# KLaSn2O6 (I-42m): adjusting biaxial strain in the (001) plane to reach a set minimum direct gap

This search aimed to find the biaxial strain in the (001) plane that brings the minimum direct gap of KLaSn2O6 (I-42m) to 2.618 eV, within 0.030 eV. All runs used r2SCAN+rVV10 in VASP 6.6.1. We did not relax the structures again. They had been relaxed earlier with r2SCAN. Only the settings -2, -1, 0, +1 and +2 % were available for the runs.

We started at -2 %, which gave 2.705 eV. After the first run at the end of the range gave too high a value, the only settings left were on one side of it. We ran -1 % next. The result was 2.560 eV. Neither -2 % nor -1 % gave a result within the tolerance, although 2.618 eV lay between their results and no setting exists between them. The nearer one was -1 %, at 2.560 eV. Interpolating linearly gave roughly -1.4 % for the target.